Calculations in Quantum ESPRESSO 7.5 with PBE are used here. They should find the thickness of a film with (110) faces at which CdS (zinc blende) reaches an electron affinity of 4.49 eV, within 0.04 eV. For this search, the available settings are 4.2, 8.4, 12.5 and 16.7 Å. Values in between cannot be calculated.

Run one is at 4.2 Å. It yields 3.91 eV. Because the first run sat at the end of the range and came out too low, only one side can be searched. 12.5 Å is tried next. It yields 4.51 eV. Close enough. The target of 4.49 eV is reached, and the search ends after two runs.